# Among crystals with the rock-salt structure, a crystal with the wanted elastic constant C11

Among 10 crystals with the rock-salt structure, the aim is to find a crystal with an elastic constant C11 of 92 GPa, within 5 GPa. The calculations use MACE-MPA-0 in MACE and treat one candidate at a time.

For each candidate, the mean nearest-neighbour distance is already known from earlier calculations and is given below.

| candidate | mean nearest-neighbour distance (Å) |
|---|---|
| YSb | 3.1096 |
| YN | 2.4577 |
| YBi | 3.1748 |
| EuSe | 3.0612 |
| YAs | 2.9219 |
| PbS | 3.0095 |
| LaAs | 3.1016 |
| GaTe | 2.9606 |
| YP | 2.8347 |
| BaS | 3.2317 |

Since earlier results for crystals with the rock-salt structure show that those with a larger mean nearest-neighbour distance mostly have a lower elastic constant C11, the mean nearest-neighbour distance of each candidate offered a guide to where its elastic constant C11 would lie.

The first candidate is YSb, and its elastic constant C11 comes out as 139 GPa. This is above the target, and BaS is chosen next for its larger mean nearest-neighbour distance of 3.2317 Å. It yields 90 GPa. The target is reached with BaS, at 90 GPa. In total, two runs were made.